The question is which of 12 crystals of space group Pmm2 has a maximum zone-centre phonon frequency without LO shift within 20.0 cm⁻¹ of 688.3 cm⁻¹. PBEsol calculations in VASP 6.6.1 are done for one candidate at a time. The following table gives the mean nearest-neighbour distance of every candidate. These values come from earlier calculations.

| candidate | mean nearest-neighbour distance (Å) |
|---|---|
| KLiTa2O6 | 2.03 |
| HfTi2MoN4 | 2.13 |
| TaNb3As2P2 | 2.55 |
| NiCu2Ag3Sn2 | 2.70 |
| CoNiPd2 | 2.50 |
| Al8BiAs7 | 2.47 |
| AlInAsP | 2.45 |
| ZrAg5Sn2 | 2.91 |
| TaNbC2 | 2.25 |
| K2TaNbO6 | 2.11 |
| TaNbSiC | 2.35 |
| LiScTeS | 2.50 |

For crystals of space group Pmm2, earlier results indicate that the maximum zone-centre phonon frequency without LO shift is mostly lower when the mean nearest-neighbour distance is larger. This rule guided the next choice.

The first candidate is AlInAsP, with a maximum zone-centre phonon frequency without LO shift of 398.9 cm⁻¹. The result is too low, so a crystal with a smaller mean nearest-neighbour distance is chosen next: HfTi2MoN4, with 2.13 Å. It gives 696.2 cm⁻¹. This crystal is therefore the one that was looked for.